We search for the biaxial strain in the (0001) plane that brings the elastic constant C12 of InN (wurtzite) to 132 GPa within 2 GPa, using PBEsol in Quantum ESPRESSO. Runs are available at -3, -1.5, 0, +1.5 and +3 % and at no other setting.

The first run, at 0 %, gives 108 GPa. The result is too low. One point does not fix the direction, so we test +1.5 %, which yields 95 GPa.

The last two runs define a straight line that hits the target at about -2.8 %. We calculate at the nearest available setting, -3 %, which gives 131 GPa. This is within the tolerance, so the search ends.